Using PBEsol in SIESTA 5.4.2, we search for the share of Si replaced by Ge at which the band gap of HfSiO4 (F-43m) equals 5.227 eV within 0.020 eV. The crystal structures had been relaxed with PBE before these calculations. In this exercise, calculations are limited to 0, 25, 50, 75 and 100 %.

The first run, at 75 %, gives 4.791 eV. That is too low. One run does not show which way to go, so the second run is at 50 %. It gives 4.823 eV. The result moved the right way without reaching the target. A run further on, at 0 %, gives 5.229 eV. This lies within the tolerance of the target, so no further runs are needed.